Which pressure puts the change in volume per atom of ZnCd2SeS2 (P3m1) at -7.0 %, within 0.3 %? Calculations with PBEsol in GPAW settle it. Runs are only available at 1.5, 3, 4.5 and 6 GPa.

A first run at 6 GPa gives -7.9 %. Since the starting run used an extreme setting and fell short, everything left lies on one side of it. 4.5 GPa is next and gives -6.2 %. No setting reaches -7.0 % within the tolerance. 4.5 GPa and 6 GPa are neighbours and bracket it, but both miss. The closest is 4.5 GPa with -6.2 %, and a straight line between the two results crosses -7.0 % at about 5.2 GPa.